The goal is the biaxial strain in the (001) plane at which TiTaNbCo9 (P4mm) has an in-plane stress of 2.749 GPa, to within 0.500 GPa. Runs use PET-OMat-S in UPET. The calculations can be run at -2, -1, +1 and +2 % and at no other settings.

A first run at −1 % yields −2.961 GPa. The value so far is too low. Since more stretching needs more tensile stress, the next setting is +2 %, which gives 4.694 GPa. A straight line through the last two runs reaches the target at about +1.2 %. The nearest available setting is +1 %, which gives 2.537 GPa. This is within the tolerance, so the search ends.

The following table gives every run from this page in the order it was made.

```
strain (%)  in-plane stress (GPa)
−1                         −2.961
2                           4.694
1                           2.537
```